Which of 12 crystals of space group R-3m that contain selenium has a volume per atom of 30.41 Å³, within 0.40 Å³? Candidates are calculated one at a time with PET-OMat-S+D3(BJ) in UPET 0.3.1.

Already available for every candidate is the mean atomic mass, listed here.

<table>
<tr><th>candidate</th><th>mean atomic mass (u)</th></tr>
<tr><td>MgZnSe2</td><td>61.91</td></tr>
<tr><td>Sb2Se3</td><td>96.09</td></tr>
<tr><td>AlAgSe2</td><td>73.20</td></tr>
<tr><td>Sb2Te2Se</td><td>115.54</td></tr>
<tr><td>As2Te2Se</td><td>96.80</td></tr>
<tr><td>Sc2Se3</td><td>65.37</td></tr>
<tr><td>PbBi6Se10</td><td>132.40</td></tr>
<tr><td>La2Se3</td><td>102.95</td></tr>
<tr><td>Y2Se3</td><td>82.95</td></tr>
<tr><td>P2Se3</td><td>59.77</td></tr>
<tr><td>Bi2TeSe2</td><td>140.70</td></tr>
<tr><td>LiGdSe2</td><td>80.53</td></tr>
</table>

Among crystals of space group R-3m that contain selenium, a higher mean atomic mass has mostly gone with a larger volume per atom in earlier results, so the choice is made with that in mind.

A first calculation on As2Te2Se returns 25.73 Å³. Below target, so the next pick is PbBi6Se10, whose mean atomic mass, 132.40 u, is higher. Result: 28.34 Å³. The result lies below the target, so the search moves to a higher mean atomic mass. Bi2TeSe2, at 140.70 u, gives 30.14 Å³. Close enough to 30.41 Å³. This crystal is the one, found after three runs.